Which of 15 crystals that contain sulfur has a band gap of 1.445 eV, within 0.090 eV? To find out, the band gap is calculated with PBE in Quantum ESPRESSO 7.5, one candidate at a time. The crystal structures used here had previously been brought to equilibrium with PBEsol. For every candidate, the mean atomic mass is known in advance and given in the following table.

| candidate | structure | mean atomic mass (u) |
|---|---|---|
| Ge5Te2Se2S | Cm | 81 |
| Ba2SrSc2S6 | I4mm | 59 |
| Cd3HgSeS3 | Pm | 89 |
| La2CuS4 | I4/mmm | 67 |
| CoCuS2 | R-3m | 47 |
| TiCu4S4 | I-42m | 48 |
| Sn4Te2SeS5 | Cm | 81 |
| Zn10TeSe8S | Cm | 72 |
| LaFePS | P4/nmm | 64 |
| Sr2SeSO2 | Cc | 53 |
| CsInP2S6 | Imm2 | 50 |
| CaMgSO | R3m | 28 |
| Ge3Sn2Se2S3 | Cm | 71 |
| HfSnS4 | Imma | 71 |
| Cs2H2SeSO8 | Pc | 36 |

For crystals that contain sulfur, previous calculations show that those with a higher mean atomic mass usually have a smaller band gap, and the search makes use of this trend. First in line is CsInP2S6, with a calculated band gap of 1.340 eV. Being too low, the result points towards a lower mean atomic mass, so TiCu4S4 is tried next. Its mean atomic mass is 48 u, and it yields 1.426 eV. That is within the tolerance, so this crystal is the one the search was looking for, found after two runs.